Matching an elastic constant C11 within crystals that contain oxygen

This search goes through 13 crystals that contain oxygen until one reaches an elastic constant C11 of 173 GPa within 7 GPa. Calculations use SevenNet-0 in SevenNet 0.13.0, one candidate at a time. For each candidate, the formation energy is already known from previous calculations:

| candidate | structure | formation energy (eV/atom) |
|---|---|---|
| YAlO3 | cubic perovskite | -3.23 |
| Cd2SiGeO6 | R3 | -1.73 |
| CaSc2CO2 | I4/mmm | -2.07 |
| ZnGa2O4 | spinel | -1.81 |
| Ca2Ir3O8 | R-3m | -1.49 |
| CaHf2PbO6 | P4/mmm | -2.94 |
| MgTiO3 | R32 | -2.96 |
| ZrSnPb2O6 | P4/mmm | -1.91 |
| BaRu2PbO6 | P4/mmm | -1.35 |
| Na5Pb2O6 | P-31m | -1.18 |
| BaSrZr2O6 | Fm-3m | -3.24 |
| SrHfO3 | cubic perovskite | -3.40 |
| Sr2ZrPbO6 | P4mm | -2.45 |

Among crystals that contain oxygen, a higher formation energy has mostly gone with a lower elastic constant C11 in earlier results. The search uses this to pick candidates. Starting with ZrSnPb2O6, we obtain an elastic constant C11 of 251 GPa. That is too high, so a crystal with a higher formation energy comes next: Na5Pb2O6, with a formation energy of -1.18 eV/atom. It gives 112 GPa. The last two results, on a straight line, reach the target at a formation energy of about -1.50 eV/atom. We take Ca2Ir3O8 (-1.49 eV/atom), the nearest remaining, and get 190 GPa. Joining the last two results by a straight line gives a formation energy of about -1.42 eV/atom. BaRu2PbO6, with -1.35 eV/atom, is nearest among those left and yields 175 GPa. This crystal matches the target of 173 GPa, and the search ends after four runs.